I search for the pressure that gives GeSn (zinc blende) a maximum zone-centre phonon frequency without LO shift of 246.4 cm⁻¹, within 0.9 cm⁻¹. The runs use LDA in CP2K. The available runs cover 0, 1, 2 and 4 GPa, with nothing in between.

The first result, at 0 GPa, is 239.1 cm⁻¹.

A value below the target came from the very first run, which used an extreme setting. Only the settings on the opposite side are left, and 2 GPa is tried next, giving 248.9 cm⁻¹.

The target sits between what 0 GPa and 2 GPa give. I run 1 GPa, between them, which gives 244.2 cm⁻¹.

Although 246.4 cm⁻¹ falls between the results for the neighbouring settings 1 GPa and 2 GPa, neither of them comes within the tolerance, so the search ends without a match. Of the two, 1 GPa comes closest with 244.2 cm⁻¹, and interpolating linearly between them puts the target near 1.5 GPa.